It was to be determined at which pressure the lattice parameter c of Ba2LaFe3O9 (P-3m1) comes to 6.561 Å within 0.005 Å. Calculations were performed with VASP at the LDA level. Only the settings 0, 2.5, 5 and 10 GPa can be used for the runs.

The first run, at 0 GPa, gave 6.612 Å.
A value that is too high has been obtained up to this point. Since pressure usually shortens the lattice parameters, the setting 2.5 GPa is selected next, and the result is 6.585 Å.
The last two results, joined by a straight line, place the target at about 4.7 GPa. At 5 GPa, the nearest setting available, 6.560 Å was obtained.
The tolerance is met, and the search is concluded with three runs in total.